For GeSn (Pmma), we look for the thickness of a hydrogen-capped film with (100) faces at which the ionisation energy comes to 4.702 eV, allowing a deviation of 0.020 eV. Each run uses LDA in VASP. Before these calculations, all structures were relaxed with a different method, PBEsol. Calculations are available only at the following settings: 4.3, 6.5, 8.6 and 10.8 Å.

To start, we try 10.8 Å, which gives 4.492 eV.

Our first choice was an extreme setting, and it produced a value that is too low. Only one side of the range is left to search. Running 8.6 Å gives 4.559 eV.

The direction was right, the distance too short. Going on to 6.5 Å yields 4.694 eV.

Here the result meets the target within the tolerance, and the search is complete after three runs.